## The maximum zone-centre phonon frequency without LO shift of ZnTe (P6_3mc) as a function of pressure: locating a target value

The aim here is to find the pressure at which the maximum zone-centre phonon frequency without LO shift of ZnTe (P6_3mc) comes to 209.41 cm⁻¹, within 0.90 cm⁻¹. Each step is an r2SCAN calculation run in the unnamed code. Since calculations could be done at 0, 1, 2 and 4 GPa only, the question must be answered among these values.

The first run, at 0 GPa, gives 200.39 cm⁻¹. Starting from the end of the range gave a value that was too low. That leaves settings on one side only. With 1 GPa the result is 205.22 cm⁻¹. Drawing a straight line through the last two results, we expect the target near 1.9 GPa. We therefore run at 2 GPa, the closest available setting, and obtain 209.80 cm⁻¹. We have thus reached 209.41 cm⁻¹ within the tolerance, and the search finishes here.